### Crystals of space group I4mm: finding a match for a target density

The question is which of 10 crystals of space group I4mm reaches a density of 3.4 g/cm³, give or take 0.1 g/cm³. Each candidate gets its own optB88-vdW calculation in SIESTA.

We already have the mean atomic mass for every candidate, listed below.

```
candidate  mean atomic mass (u)
NbMoO5                    38.41
LaRuGe3                   91.57
LaIrGe3                  109.80
HfMoO5                    50.63
LaFeGe3                   82.53
TiWO5                     44.53
Ba3NbRhO7                 59.98
TaVO5                     44.56
ZrWO5                     50.72
Ca4BiPO                   59.47
```

So to pick the next candidate, we lean on what earlier results show for crystals of space group I4mm: those with a higher mean atomic mass mostly have a higher density.

The first candidate is LaRuGe3, which gives 7.4 g/cm³.

Too high. Next is NbMoO5, whose mean atomic mass is lower at 38.41 u, and it gives 3.4 g/cm³.

That matches the target of 3.4 g/cm³ within the tolerance, so this crystal is the one we wanted.